Fe4Co (Fmmm): choosing the biaxial strain in the (001) plane to reach a given maximum atomic spin moment

The question here is at which biaxial strain in the (001) plane the maximum atomic spin moment of Fe4Co (Fmmm) reaches 2.359 μB, within 0.004 μB. I answered it with PBEsol calculations in VASP. Only a fixed set of settings could be run, namely -1, 0, +1 and +2 %.

At 0 %, the first calculation yielded 2.394 μB.

Too high a value and no indication of direction led to a second run, at −1 %, which yielded 2.360 μB. With this value inside the tolerance, I ended the search, having made two runs.